**Ge5C7 (P3m1): pressure needed for a given lattice parameter a**

At which pressure does Ge5C7 (P3m1) have a lattice parameter a of 2.925 Å? Tolerance 0.001 Å. Runs use r2SCAN+rVV10 in the unnamed plane-wave code. The available settings are 0, 1, 2 and 4 GPa. Nothing in between can be run.

Started at 0 GPa. Result: 2.930 Å.

2 GPa is next, because pressure usually shortens the lattice parameters and the value so far is too high. It gives 2.918 Å.

From a straight line through the last two results: about 0.8 GPa. Nearest setting, 1 GPa, gives 2.924 Å.

Close enough to 2.925 Å. Search done after three runs.